Question: which thickness of a film with (010) faces gives WSiGe (Pmmn) a density of states near the Fermi level of 0.411 states/eV per atom, within 0.030 states/eV per atom? It is answered by runs with r2SCAN in GPAW 26.7.0. All structures come from an earlier relaxation with PBEsol, a different method. The setting must be one of 4, 8, 12 and 16 Å, as no other runs are possible.

To begin, 12 Å is tried, giving 0.500 states/eV per atom. The result lies above the target. To find the direction, a second run is made at 8 Å: 0.569 states/eV per atom.

Turning around after the wrong step, the run at 16 Å gives 0.399 states/eV per atom. Here the result meets the target of 0.411 states/eV per atom within the tolerance, and the search is finished.